**Finding the strain along [010] under uniaxial stress that gives HfTi7Si8 (Pmmm) a chosen volume per atom**

The question here is at which strain along [010] under uniaxial stress the volume per atom of HfTi7Si8 (Pmmm) reaches 14.533 Å³, to within 0.005 Å³. We answer it with PBEsol calculations in VASP. Only a fixed set of settings is available for the runs, namely -1.6, -0.8, 0, +0.8 and +1.6 %.

At −0.8 %, the starting point, the calculation yields 14.458 Å³.

The result so far is too low. Since stretching a crystal usually gives it more volume, the next setting should lie on the side that corrects this, so we ran +0.8 %, which gave 14.503 Å³.

Drawing a straight line through the last two results, we expect the target near +1.87 %. We take the closest setting we can, +1.6 %, and get 14.533 Å³.

The value is within the tolerance, which completes the search after three runs.